The band gap of ZnCd3Se4 (Pmm2) depends on the share of Se replaced by S. Which share of Se replaced by S gives 1.48 eV, within 0.04 eV? HSE06@PBE calculations in GPAW are used to find out. Structures were relaxed with PBE before these calculations. Runs are available only at 0, 25, 50, 75 and 100 %.

At 50 %, the first run gives 1.62 eV. That is too high. One run does not show which way to go. A second run is made at 75 %. It gives 1.91 eV. That step went the wrong way. The next run is at 0 % instead. It gives 1.37 eV. The last two runs, joined by a straight line, point to about 15 %. The closest available setting is 25 %, which gives 1.48 eV. That is close enough to 1.48 eV. Search done after four runs.